Here we look for a biaxial strain in the (0001) plane that brings the minimum direct gap of W2Mo2SeS7 (P3m1) to 1.34 eV. The tolerance is 0.03 eV. The runs use LDA in GPAW. The crystal structures were relaxed beforehand with a different method, PBE+D3(BJ). Keep the available settings in mind. They are -2, -1, 0, +1 and +2 %, and nothing in between.

The first try is at 0 %, and it gives 1.08 eV. Too low. We do not yet know which way the setting should move. A second run at +2 % gives 0.84 eV.

A straight line through the last two runs reaches the target at about -2.2 %. The nearest available setting is -2 %. It gives 1.36 eV. That is within the tolerance, so the search stops here.